A minimum optical phonon frequency of 138.8 cm⁻¹, within 1.0 cm⁻¹, is targeted for AlPO4 (I-4) by varying the biaxial strain in the (001) plane. All runs were made in the unnamed code with r2SCAN. It should be kept in mind that calculations are possible at -2, -1, 0, +1 and +2 % and at no other settings.

The first run, at 0 %, gives 126.9 cm⁻¹.

This is too low, and from one run the direction to go is not known, so a second run is made at +2 %. It gives 113.0 cm⁻¹.

A straight line through the last two runs reaches the target at about -1.7 %. The nearest available setting is -2 %, which gives 138.8 cm⁻¹.

The result is close enough to the target of 138.8 cm⁻¹, and three runs were needed in total.